Matching a target volume per atom within crystals of space group Amm2

The aim was to identify which of 15 crystals of space group Amm2 had a volume per atom of 46.752 Å³ within 0.700 Å³. Candidates were calculated one after the other with PBEsol in VASP 6.6.1.

The mean atomic mass, already known for every candidate, is listed in the following table.

| candidate | mean atomic mass (u) |
|---|---|
| Fe2CoNi8Pt | 70 |
| VIn2PO8 | 37 |
| YScAlN3 | 34 |
| CdCu3S4 | 54 |
| ZnCdSi4O10 | 28 |
| Li4Co4As3P | 43 |
| Ba3SrZr2O8 | 58 |
| ZrHf2Al3Ni3 | 78 |
| ZrPN3 | 33 |
| Al5Ag3 | 57 |
| Ga2In3BN6 | 48 |
| Fe3Co2Ni7 | 58 |
| In2W2BC | 103 |
| TaNbSe5 | 96 |
| CsPbI3 | 144 |

The selection relied on a trend observed earlier for crystals of space group Amm2: where the mean atomic mass was higher, the volume per atom was mostly larger as well.

1. For ZnCdSi4O10, calculated first, the volume per atom came out as 10.075 Å³.
2. The result fell short of the target, so a candidate with a higher mean atomic mass was calculated next. For CsPbI3, with 144 u, the result was 47.152 Å³.

The search among crystals ended here, as this candidate matched the target within the tolerance.